Here we have 11 crystals that contain aluminium. We want one whose Debye temperature is 546 K, give or take 10 K. The runs use PBEsol in the unnamed plane-wave code, one candidate at a time. The table gives the known mean atomic mass of each candidate.

```
candidate	structure	mean atomic mass (u)
TiAl3	I4/mmm	32.2
LiAlCd2Se4	I-42m	71.8
AlPO4	C222_1	20.3
Ti2AlPt	P3m1	79.4
AlInP2	P3m1	50.9
AlGa3Bi2As2	Cm	100.5
HfAlCoRh	P4mm	91.8
AlInTe2	I4/mcm	99.3
AlGa3PN3	P3m1	38.6
TaAlO4	Pnc2	45.3
Lu3AlO6	R-3	64.8
```

Earlier results hold a useful hint for crystals that contain aluminium. Those with a higher mean atomic mass tend to have a lower Debye temperature. So the mean atomic mass guides the search.

We begin with AlGa3Bi2As2 and obtain 239 K. The value is below the target. Next comes TaAlO4, whose mean atomic mass is lower at 45.3 u. The result is 542 K. The result is close enough to 546 K, and the search stops here.